At which share of W replaced by Mo does the formation energy of W3Si5Ge (Cm) come to -0.472 eV/atom, within 0.008 eV/atom? This is answered with PBEsol in GPAW 26.7.0. The available runs are limited to 0, 33.3, 66.7 and 100 %.

Starting at 0 %, the value is -0.362 eV/atom. Too high a result at the end of the range leaves only one direction open. The first run gave such a result. The next run therefore uses 66.7 %. It yields -0.477 eV/atom. With this, the target is reached. Two runs were needed in total.